To find the biaxial strain in the (001) plane that gives TiCd (P4/nmm) a density of states near the Fermi level of 0.70 states/eV per atom (within 0.01 states/eV per atom), I ran a series of PBEsol calculations in the unnamed code. Of all the settings one might want, only 0, +1, +2 and +3 % can actually be computed.

The first calculation is at 0 % and yields 0.61 states/eV per atom. The first run used a setting at one end of the range, and its value came out too low. That leaves only the settings on one side, so the next run uses +1 %. It gives 0.65 states/eV per atom. From a straight line through the two most recent results, the target should be at about +2.2 %. The run at +2 %, as close as possible to that, gives 0.70 states/eV per atom. That counts as a match for the target, and the search is finished after three runs.